Target: a volume per atom of 14.527 Å³ for ScTaFe3Pt3 (P-4m2), with a tolerance of 0.020 Å³. The setting to vary is the biaxial strain in the (001) plane, and the calculations use PET-OMat-S in UPET 0.3.1. The settings available for the runs are -1, 0, +1 and +2 %, and no others.

The search opens with a run at 0 %, which gives 14.687 Å³. So far the result is too high. We know that stretching a crystal usually gives it more volume, so the next run uses −1 %. It gives 14.536 Å³. This is within the tolerance, so the search ends here.